Which of 8 crystals that contain hafnium has a maximum atomic spin moment of 2.988 μB, within 0.100 μB? The maximum atomic spin moment was calculated for one candidate at a time with WC in SIESTA 5.4.2. Structural relaxation was carried out beforehand with PBE, and the resulting structures were used without further change.

The density of states near the Fermi level of each candidate is known from earlier calculations and is listed in the table below.

| candidate | DOS within 0.2 eV of the Fermi level (states/eV per atom) |
|---|---|
| SrHfFe2O6 (R32) | 0.6 |
| ZrHfCrN3 (I4mm) | 0.3 |
| BaHfFe2O6 (R32) | 0.5 |
| CaHfFe2O6 (R32) | 0.5 |
| Hf2CoNi3Si4 (C222) | 0.6 |
| ZrHfCo6B (P4mm) | 0.8 |
| Hf3Co3Si2Ge (P-62m) | 0.7 |
| HfFe2PbO6 (R32) | 0.6 |

Earlier results for crystals that contain hafnium show that those with a higher density of states near the Fermi level mostly have a smaller maximum atomic spin moment. This tendency guides the choice of the next candidate.

For BaHfFe2O6, the first candidate, the calculated maximum atomic spin moment is 3.324 μB.

To lower the result, a candidate with a higher density of states near the Fermi level is needed. SrHfFe2O6, at 0.6 states/eV per atom, gives 2.970 μB.

This crystal meets the target within the tolerance and is the one sought.